### Strain along [100] under uniaxial stress as a means of setting the uniaxial stress of Zr2Ru3MoSi3 (Amm2)

At which strain along [100] under uniaxial stress does the uniaxial stress of Zr2Ru3MoSi3 (Amm2) attain 1.3 GPa, within a tolerance of 0.3 GPa? This question is addressed by PET-OMat-S calculations in UPET 0.3.1. Runs could be performed exclusively at -2, -1, +1 and +2 %, and no intermediate settings were considered.

We begin at -1 %, which gives -1.1 GPa. The value obtained so far is too low. Since more stretching needs more tensile stress, the next run used +2 %, which gave 3.0 GPa.

From a linear estimate through the last two points, the target is expected near +0.8 %. We therefore run at +1 %, the closest available setting, and obtain 1.5 GPa. With this result inside the tolerance, the search is complete after three runs in total.